At which share of C replaced by N does the density of states near the Fermi level of TaC (WC type) reach 0.49 states/eV per atom, within 0.02 states/eV per atom? I answered this with PBE calculations in CP2K. Before these calculations, the structures had been relaxed with PBEsol. Runs are possible at 0, 25, 50 and 75 % and at no other settings.

I began with 75 % and got 0.34 states/eV per atom.

The next run uses 50 % and gives 0.48 states/eV per atom. I chose it because the first run, made at the extreme setting, gave a result that was too low, so only settings on one side were left. This meets the target of 0.49 states/eV per atom within the tolerance, and I stopped after two runs.